Target: a Young's modulus of 36 GPa (within 2 GPa) among 15 crystals that contain sulfur. Candidates are calculated one at a time with SevenNet-0+D3(BJ) using SevenNet 0.13.0.

For each candidate, the formation energy is known from earlier calculations:

| candidate | structure | formation energy (eV/atom) |
|---|---|---|
| CdCS3 | R-3c | -0.10 |
| HfSn3SeS7 | P3m1 | -0.81 |
| InSbTe2S | R3m | -0.33 |
| Hf3SeS5 | Cm | -1.64 |
| NaYSO | Pmm2 | -2.15 |
| Zn2Cd2SeS3 | R3m | -0.70 |
| Hf3TiS8 | P2/m | -1.61 |
| Ga2In2SeS3 | Cm | -0.62 |
| Mo2TeS3 | Imm2 | -0.84 |
| InS | P6_3/mmc | -0.60 |
| CdHg4S5 | I-4m2 | -0.30 |
| Bi4S4I3Cl | Pm | -0.70 |
| Bi4Te4SeS | P2/m | -0.34 |
| Ga7InS8 | P3m1 | -0.70 |
| Hf2SnS6 | C2/m | -1.31 |

In earlier results for crystals that contain sulfur, those whose formation energy is higher mostly have a lower Young's modulus. The selection follows this rule, restricted to crystals that contain sulfur.

1. A first calculation for Hf3TiS8 yields 65 GPa.
2. This is too high, so a crystal with a higher formation energy is next: Bi4Te4SeS, with -0.34 eV/atom. It gives 33 GPa.
3. Too low: the search moves to a lower formation energy, choosing Ga2In2SeS3 (-0.62 eV/atom). The result is 36 GPa.

This crystal is the one that was looked for. No further candidates are checked.